For Mg3Sb2 (P-3m1), the change in volume per atom depends on pressure. Which value gives -5.7 %, within 0.3 %? PBEsol calculations in VASP decide. We may pick from 1, 2, 3 and 4 GPa. No other setting can be run.

The first run, at 4 GPa, gives -7.2 %. At the end of the range, the first run gave a value that is too low. That leaves settings on one side only. Next is 2 GPa, which gives -4.0 %. Next comes a linear estimate. The last two runs point to about 3.1 GPa. At 3 GPa, the closest setting, the result is -5.7 %. It meets the tolerance. In total the search took three runs.

For reference, every run is listed below in sequence.

| pressure (GPa) | change in volume (%) |
|---|---|
| 4 | -7.2 |
| 2 | -4.0 |
| 3 | -5.7 |